This search determines the biaxial strain in the (110) plane that brings the mean nearest-neighbour distance of BaSr2Ge3O9 (P4/mmm) to 2.1022 Å (tolerance 0.0020 Å). Each run is a PET-OMAD-S calculation in UPET. Runs are available only at 0, +1.5, +3 and +4.5 %.

The first run, at +1.5 %, gives 2.0844 Å. The current value is too low, and stretching a crystal usually moves its atoms apart. This points to +4.5 % as the next setting. It gives 2.1032 Å. This is within the tolerance, and the search ends. By interpolation between runs, a value of exactly 2.1022 Å corresponds to about +4.34 %.